At which strain along the line at right angles to a shortest lattice vector under uniaxial stress does the band gap of GeBi2Te4 (single layer) come to 1.048 eV, within 0.003 eV? Calculations with PW91 in GPAW 26.7.0 are used to answer this. All calculations start from structures previously relaxed with PBE. Runs are possible at -1.6, 0, +0.8 and +1.6 % only, so the answer has to be one of these settings.

Starting at +0.8 %, the calculation gives 1.004 eV. A second run at 0 % is needed, because the value is too low and one point alone does not show the direction. It gives 1.040 eV. The direction was right, the distance not. At -1.6 %, further on, the result is 1.047 eV. This is within the tolerance, and the search ends after three runs.